To find the number of layers that brings the band gap of BN (R3m) to 4.368 eV (tolerance 0.040 eV), we ran a series of TPSS calculations in VASP. All calculations were performed on structures relaxed beforehand with rev-vdW-DF2. Within this study, runs can be made at 1, 2, 3 and 5 layers and at no other setting.

Starting from 5 layers, we obtain 4.045 eV. 3 layers was tried next, because the first run, made at the end of the range of settings, gave a value that was too low and left candidates on one side only. It gave 4.368 eV. The result agrees with the target of 4.368 eV within the tolerance, so the search stopped here.